This section searches 13 point defects in crystals that contain selenium for one whose change in volume per atom equals -0.637 %, allowing a deviation of 0.100 %. Each candidate is calculated separately in CP2K 2026.2 with LDA. Values of the distance to the site's neighbours, obtained in earlier calculations, are available for all candidates and are given below.

```
candidate,crystal structure,defect,mean distance to neighbours (Å)
CdHg3Se4,P-42m,"Ga-doped, −0.5% biaxial strain in the (001) plane, cell of 32 atoms",2.45
BiSbTe2Se,R3m,"Br-doped, cell of 30 atoms",3.07
GaSe,P6_3mc,4.17% Si,2.37
Zn5CdTeSe5,Cm,10% Cu,2.38
AlSe,P-6m2,"S-doped, cell of 32 atoms",2.32
GeSnSe2,Pmc2_1,"12.5% Sb, −0.5% biaxial strain in the (001) plane",2.71
AgSnSe2,R-3m,25% Ti,2.63
Sn2SeS3,P3m1,"Ga-doped, +1% biaxial strain in the (0001) plane, cell of 24 atoms",2.51
In3AgP2Se2,P-4m2,"Te-doped, cell of 32 atoms",2.84
Cd4SeS3,P3m1,6.25% Al,2.38
HgSe,zinc blende,6.25% Al,2.42
MoSnSe4,P-6m2,"In-doped, cell of 24 atoms",2.68
Pb2SeS,R-3m,"Bi-doped, cell of 28 atoms",2.90
```

Earlier results for point defects in crystals that contain selenium show that those with a larger distance to the site's neighbours mostly also have a larger change in volume per atom. This tendency guides the choice of candidates here.

As the first candidate, S-doped AlSe is calculated, yielding a change in volume per atom of -0.827 %. Since the result falls short of the target, the next candidate is chosen with a larger distance to the site's neighbours. This is Zn5CdTeSe5 with 10% Cu, with a distance to the site's neighbours of 2.38 Å, and its calculation yields -1.124 %. With Zn5CdTeSe5 with 10% Cu, the result diverged from the target in spite of the rule of thumb, which suggests that more than the distance to the site's neighbours is involved. To raise the result, a candidate with a larger distance to the site's neighbours is selected, namely Ga-doped CdHg3Se4 (2.45 Å). It yields -0.322 %. A straight line through the last two results places the target at a distance to the site's neighbours of about 2.42 Å. Of the remaining candidates, HgSe with 6.25% Al comes nearest, with 2.42 Å, and it gives -0.601 %. The deviation from the target lies within the tolerance. This crystal is accordingly the one sought, found after four runs.